We're searching for the share of Zn replaced by Au that gives ZnS (zinc blende) a lattice parameter a of 5.4111 Å, plus or minus 0.0030 Å, by running r2SCAN in the unnamed code at several settings. We can only run the calculation at a fixed set of settings, namely 0, 3.7, 6.25 and 12.5 %.

So first we try 6.25 %. That gives 5.4035 Å.

That's under the target, and a single run doesn't show the direction. So we try 12.5 %, and that gives 5.4196 Å. Neither 6.25 % nor 12.5 % gives a result within the tolerance of the goal, even though 5.4111 Å lies between them and they are neighbours. The closer one is 6.25 %, which gives 5.4035 Å. Interpolating linearly between the two results, we would expect to reach the target at about 9.2 %.